At which biaxial strain in the (11-20) plane does the effective hole mass of Al2GaInN4 (P3m1) come to 0.675 mₑ, to within 0.004 mₑ? Calculations with PBE in SIESTA are used to answer this. The calculations start from structures that had already been relaxed at the PBEsol level. Calculations are available only at the following settings: -1, 0, +1 and +2 %.

The initial setting is 0 %, and the corresponding result is 0.741 mₑ. As the result exceeds the target and the direction of change is not yet known, a further run follows at +1 %, giving 0.711 mₑ.

Linear estimation from the two latest results suggests a setting of about +2.2 %. The nearest one available, +2 %, returns 0.676 mₑ. With this result inside the tolerance, the search is complete after three runs.